Search among crystals of four elements for a target minimum direct gap

Which of 8 crystals of four elements has a minimum direct gap of 0.648 eV, within 0.100 eV? Candidates are calculated one by one, using LDA in SIESTA. Values of formation energy from earlier calculations are available for all candidates and are given here.

```
candidate           formation energy (eV/atom)
SrSn2PbO6 (P4/mmm)                     -2.1753
CaZr2PbO6 (I-42m)                      -3.3204
NaZnHBr2 (Pmmm)                        -1.0277
Cs2Ge2Br3Cl3 (Cm)                      -1.6261
ZnInAsTe (R3m)                         -0.2402
Nb2SbAsO8 (P1)                         -2.3635
Sr2YTaF12 (C222)                       -4.1033
Sc2GaInN4 (P2/m)                       -1.4092
```

For crystals of four elements, previous results indicate that the minimum direct gap is mostly smaller where the formation energy is higher. The choice of the next candidate follows this trend.

First candidate: CaZr2PbO6, giving a minimum direct gap of 3.314 eV. Being too high, this points towards a higher formation energy. The candidate NaZnHBr2, with a formation energy of -1.0277 eV/atom, gives 2.313 eV. Since the value is too high, the search moves to a higher formation energy and takes ZnInAsTe (-0.2402 eV/atom), which yields 0.256 eV. Search closed after three runs. On the results to date and the rule used to guide the search, the required crystal should have a formation energy between -1.0277 eV/atom and -0.2402 eV/atom. None of the candidates not yet tried falls within that range. The nearest result was that of ZnInAsTe, at 0.256 eV.